**Matching a required Fermi velocity within crystals of space group P3m1**

Objective: identify which of 11 crystals of space group P3m1 has a Fermi velocity of 8.78 ×10⁵ m/s, within 0.30 ×10⁵ m/s. The Fermi velocity is calculated with r2SCAN in the unnamed plane-wave code, one candidate at a time.

Known mean nearest-neighbour distances of the candidates, from earlier calculations, are as follows.

```
candidate  mean nearest-neighbour distance (Å)
MgVN2                                     1.99
InCuAu2                                   2.72
LaY                                       3.62
GaAuPdSb                                  2.67
TaWSi                                     2.54
TaAlCN                                    1.99
Ag2AuSn                                   2.90
TiCu                                      2.60
HfWSi                                     2.54
Al2CuAg                                   2.64
HfMoPC                                    2.32
```

Among crystals of space group P3m1, mean nearest-neighbour distance and Fermi velocity mostly rise together in earlier results: a larger mean nearest-neighbour distance goes with a higher Fermi velocity. The search uses this.

1. Candidate 1: Ag2AuSn. Result: 11.13 ×10⁵ m/s.
2. Since the value exceeds the target, TiCu is chosen next for its smaller mean nearest-neighbour distance of 2.60 Å. Result: 2.08 ×10⁵ m/s.
3. Joining the last two results by a straight line gives a mean nearest-neighbour distance of roughly 2.82 Å for the target. The closest candidate left is InCuAu2, with 2.72 Å. It gives 10.02 ×10⁵ m/s.
4. From a straight line through the two latest results, the target corresponds to a mean nearest-neighbour distance of about 2.70 Å. The next candidate is GaAuPdSb, at 2.67 Å, with a result of 8.80 ×10⁵ m/s.

This is the crystal sought, and the search ends.